### Screening of crystals that contain arsenic for a chosen shear modulus

Goal: a shear modulus of 25.63 GPa (tolerance 0.80 GPa) among 10 crystals that contain arsenic. Method: PET-OMat-S in UPET 0.3.1, one candidate per run. The mean nearest-neighbour distance of each candidate is known from earlier calculations and is listed below.

```json
[
  {"candidate": "Al2Ga2Sb3As", "structure": "Cm", "mean nearest-neighbour distance (Å)": 2.5906},
  {"candidate": "Mg4In8SbAs3", "structure": "Cm", "mean nearest-neighbour distance (Å)": 2.8212},
  {"candidate": "In4SbAs2P", "structure": "Pm", "mean nearest-neighbour distance (Å)": 2.6594},
  {"candidate": "MnSnAs2O8", "structure": "C2/m", "mean nearest-neighbour distance (Å)": 1.7724},
  {"candidate": "TaNbAs2", "structure": "Cm", "mean nearest-neighbour distance (Å)": 2.6281},
  {"candidate": "Al3As2P", "structure": "Cc", "mean nearest-neighbour distance (Å)": 2.4193},
  {"candidate": "GaIn3As2N2", "structure": "Fmm2", "mean nearest-neighbour distance (Å)": 2.2309},
  {"candidate": "InBAsP", "structure": "R3m", "mean nearest-neighbour distance (Å)": 2.1556},
  {"candidate": "AlBSbAs", "structure": "Pc", "mean nearest-neighbour distance (Å)": 2.2717},
  {"candidate": "GaIn2SbAs2", "structure": "Cm", "mean nearest-neighbour distance (Å)": 2.6024}
]
```

Earlier results for crystals that contain arsenic show that those with a larger mean nearest-neighbour distance mostly have a lower shear modulus. I use this to guide the choice.

1. I began with GaIn3As2N2, whose shear modulus I calculated as 33.18 GPa.
2. To bring the value down, I picked AlBSbAs, with a larger mean nearest-neighbour distance (2.2717 Å), and got 44.30 GPa.
3. Against the rule of thumb, AlBSbAs moved away from the target. Since the mean nearest-neighbour distance does not decide everything, I carried on. Since the value exceeds the target, I took GaIn2SbAs2, whose mean nearest-neighbour distance is larger at 2.6024 Å. The result was 25.44 GPa.

With this result inside the tolerance, I have found the crystal, after three runs.